For Lu2TaNbO8 (P2), we look for the biaxial strain in the (010) plane at which the minimum direct gap comes to 3.587 eV, allowing a deviation of 0.020 eV. Each run uses PBE in the unnamed code. Calculations are available only at the following settings: -2.4, -1.2, 0, +1.2 and +2.4 %.

The first run, at 0 %, gives 3.788 eV. Because the result is too high and one run gives no direction, we add a run at -2.4 %, which yields 3.904 eV. The value moved away from the target. Going to the other side, to +1.2 %, yields 3.672 eV. Fitting a straight line to the last two results puts the target at roughly +2.5 %. Running at +2.4 %, the nearest setting, gives 3.582 eV. This is within the tolerance, so the search ends.